At which biaxial strain in the (0001) plane does the density of states near the Fermi level of LuNbSe4 (P-6m2) come to 1.028 states/eV per atom? The tolerance is 0.005 states/eV per atom. Runs are done with PBE+D3(BJ) in the unnamed plane-wave code. The available settings are -1, -0.5, 0, +0.5 and +1 %. No others can be run.

At -1 %, the first calculation gives 1.019 states/eV per atom.

An extreme setting was used for the first run. The value it gave was too low. The search can only move one way from there. -0.5 % came next. It gave 1.042 states/eV per atom.

No setting reaches the target of 1.028 states/eV per atom. The neighbouring settings -1 % and -0.5 % give results on either side of it. Neither result is within the tolerance. The closer one is -1 %, with 1.019 states/eV per atom. A straight line between the two results reaches the target at about -0.80 %.